Here we look for the strain along [010] under uniaxial stress at which the mean nearest-neighbour distance of Si3GeSn4 (Pm) equals 2.5242 Å, within 0.0005 Å, based on PET-OMAD-S calculations in UPET. Runs are available only at the following settings: -3, -2, -1 and 0 %.

The search starts at 0 %, which gives 2.5337 Å.

Going to -2 % is the natural next step, because the value is too high and stretching a crystal usually moves its atoms apart. The run at -2 % gives 2.5273 Å.

From a straight line through the two latest results, the target should be reached at roughly -3.0 %. At -3 %, the nearest setting available, the result is 2.5243 Å.

That is within the tolerance of the target, so the search ends after three runs in total.

The following table gathers every run described so far, listed in the order they were done.

| strain (%) | mean nearest-neighbour distance (Å) |
|---|---|
| 0 | 2.5337 |
| -2 | 2.5273 |
| -3 | 2.5243 |